Biaxial strain in the (0001) plane as a control on the density of NaMoSO (R3m)

Using r2SCAN+D3(BJ)-ATM in the unnamed code, we look for the biaxial strain in the (0001) plane that brings the density of NaMoSO (R3m) to 5.191 g/cm³, within 0.010 g/cm³. We restrict the search to -1, 0, +1 and +2 %, since these are the only settings at which a run is possible.

We begin at +2 %, which gives 5.025 g/cm³. So far the result is too low. We know that stretching a crystal usually lowers its density. This points us to 0 %, and the run there gives 5.150 g/cm³.

If we draw a straight line through the last two results, it hits the target near −0.7 %. At −1 %, the nearest setting, we obtain 5.217 g/cm³. Settings −1 % and 0 % are neighbours, and their results bracket 5.191 g/cm³. Neither result is close enough. We report −1 % as the closest, at 5.217 g/cm³, and a linear interpolation puts the target near −0.6 %.